# Finding the biaxial strain in the (0001) plane that gives AlGaIn2O6 (P-6m2) a chosen maximum zone-centre phonon frequency without LO shift

The aim is to find the biaxial strain in the (0001) plane at which AlGaIn2O6 (P-6m2) has a maximum zone-centre phonon frequency without LO shift of 747 cm⁻¹, within 1 cm⁻¹. Method: r2SCAN in the unnamed plane-wave code. The search is limited to -1, 0, +1 and +2 %, as runs at other settings are not possible.

A run at 0 % yields 739 cm⁻¹. The result is too low, and a single run cannot tell which way to move. At +2 % it is 754 cm⁻¹. The last two results, joined by a straight line, hit the target at about +1.1 %. A run at +1 %, the nearest setting, gives 746 cm⁻¹. This meets the target of 747 cm⁻¹ within the tolerance, and the search ends after three runs.